# Screening crystals that contain hafnium for a target formation energy

Among 10 crystals that contain hafnium, one with a formation energy of -0.95 eV/atom, within 0.10 eV/atom, is sought. The formation energy is obtained with SCAN in VASP, one candidate per run.

The following values of the volume per atom come from earlier calculations on the candidates.

```
candidate  structure  volume per atom (Å³)
Ba2HfTiO6      Fm-3m                13.491
Hf8C5           R-3m                14.931
HfSi2         I4/mmm                15.704
HfN        NiAs type                11.362
Zr2Hf2C       P4/mmm                18.996
HfO2          Pca2_1                10.876
HfTiGe2         R-3m                18.093
HfTiO4         P-4m2                10.326
HfSi2           Cmcm                15.952
Hf3TiN4       P4/mmm                10.978
```

For crystals that contain hafnium, earlier results link a larger volume per atom with a higher formation energy in most cases. Candidates are picked on that basis. For the first candidate, HfO2, the formation energy comes out as -3.90 eV/atom. To bring the value up, HfTiGe2 is calculated next, with a larger volume per atom of 18.093 Å³. It yields -0.60 eV/atom. The value exceeds the target, so the search moves to a smaller volume per atom. HfSi2 (Cmcm), at 15.952 Å³, gives -0.53 eV/atom. Against the trend, HfSi2 (Cmcm) moves the result away from the target. The search continues, with volume per atom treated as a guide rather than a rule. To bring the value down, Hf8C5 is calculated next, with a smaller volume per atom of 14.931 Å³. It yields -0.89 eV/atom. This crystal is the one that was looked for, and the search ends here.